# Biaxial strain in the (001) plane needed for a chosen mean nearest-neighbour distance in BaSb2 (P2_1/m)

Question: at which biaxial strain in the (001) plane does the mean nearest-neighbour distance of BaSb2 (P2_1/m) reach 3.1382 Å, within 0.0010 Å? We answer this with r2SCAN calculations in the unnamed code. Runs can be done at -1.5, 0, +1.5 and +3 % and nowhere else. Any answer has to come from one of these settings.

Starting point: 0 %. This gives 3.1257 Å.

The last result is too low. The relevant physics is that stretching a crystal usually moves its atoms apart. +3 % lies on the side this suggests. Its result is 3.1385 Å.

That is close enough to 3.1382 Å. We stop after two runs.

For exactly 3.1382 Å, interpolation gives a setting of about +2.93 %.